Which of 11 crystals that contain germanium has an effective electron mass of 0.630 mₑ, within 0.020 mₑ? The effective electron mass is calculated for one candidate at a time, with PW91 in SIESTA 5.4.2. Before these calculations, the geometries were relaxed with PBE.

Known minimum direct gaps from earlier calculations, listed by candidate:

| candidate | structure | minimum direct gap (eV) |
|---|---|---|
| Zr2HfGe3O9 | P-3m1 | 2.0 |
| SiGeO4 | P2_1 | 4.2 |
| Zn4SiGeSn2N8 | P1 | 1.3 |
| Si9Ge5 | Cm | 1.0 |
| HfGeO4 | P-4m2 | 0.9 |
| Ti3GeO8 | Pmmm | 1.2 |
| SiGeO4 | F-43m | 4.0 |
| Si2Ge3PbN8 | Pm | 1.3 |
| Ge2N2O | Cmc2_1 | 2.6 |
| Ge2SnTe2Se | Cm | 0.4 |
| HfGeO4 | Cmmm | 1.3 |

The search relies on earlier results for crystals that contain germanium. In these, the effective electron mass is mostly larger where the minimum direct gap is larger.

Starting candidate: HfGeO4 (Cmmm), with 0.309 mₑ. The result is below the target. SiGeO4 (F-43m) has a larger minimum direct gap (4.0 eV) and is tried next. It gives 0.574 mₑ. That is too low. Next comes a crystal with a larger minimum direct gap: SiGeO4 (P2_1), at 4.2 eV. It gives 0.642 mₑ. This is the crystal the search was for. The search ends.